The aim is to find the biaxial strain in the (001) plane for which Bi4Sb2Te9 (C2/m) has a volume per atom of 34.05 Å³, with a tolerance of 0.01 Å³. Each run is a calculation with PET-OMat-S+D3(BJ) in UPET. Calculations are available only at the following settings: 0, +1.5, +3 and +4.5 %.

We start at +4.5 %, which gives 34.07 Å³. Given that the value is too high and that stretching a crystal usually gives it more volume, the appropriate next setting is +3 %. It yields 34.00 Å³. Neither +3 % nor +4.5 %, which are adjacent settings, gives a result within the tolerance, although 34.05 Å³ falls between their results. Of the two, +4.5 % is closer, with 34.07 Å³. A linear estimate places the crossing at about +4.1 %.